# Screening crystals that contain germanium for a chosen elastic constant C13

We search 8 crystals that contain germanium for one with an elastic constant C13 of 124 GPa, within 3 GPa. Each candidate is calculated separately with PBE in the unnamed plane-wave code. For each candidate, the volume per atom is known from earlier calculations:

| candidate | volume per atom (Å³) |
|---|---|
| ZrGeO4 (I4_1/a) | 10.755 |
| Si3Ge2C (P3m1) | 17.881 |
| GaAuGeSe4 (I-4) | 25.893 |
| Ti4SiGe (P-6m2) | 15.466 |
| Hf3Ge3N8 (P-6) | 14.998 |
| Hf3Ge3N8 (R-3m) | 12.021 |
| ZrHfSiGeO8 (I-4) | 10.365 |
| Zn4SiGeO8 (I-4) | 12.163 |

For crystals that contain germanium, those with a larger volume per atom mostly have a lower elastic constant C13. We use this to choose the next candidate.

1. We start with GaAuGeSe4, which gives 26 GPa.
2. Too low. Next is Zn4SiGeO8, whose volume per atom is smaller, at 12.163 Å³. The result is 105 GPa.
3. Below target. ZrHfSiGeO8 has a smaller volume per atom, 10.365 Å³, and gives 133 GPa.
4. Fitting a straight line to the last two results points to about 10.943 Å³ in volume per atom. Among those left, ZrGeO4 is nearest with 10.755 Å³. Its result is 123 GPa.

That is the crystal we were after. The search ends.